MS-PBEl calculations in VASP 6.6.1 are used to find the strain along [0001] under uniaxial stress at which the density of InSb (wurtzite) equals 5.45 g/cm³ to within 0.01 g/cm³. Runs are available at -2.4, -1.2, 0, +1.2 and +2.4 % and at no other settings.

At 0 %, the starting point, the calculation yields 5.53 g/cm³. The value obtained so far is too high. Since stretching a crystal usually lowers its density, the next run uses +2.4 %, which gives 5.45 g/cm³. This is within the tolerance, so the search is complete.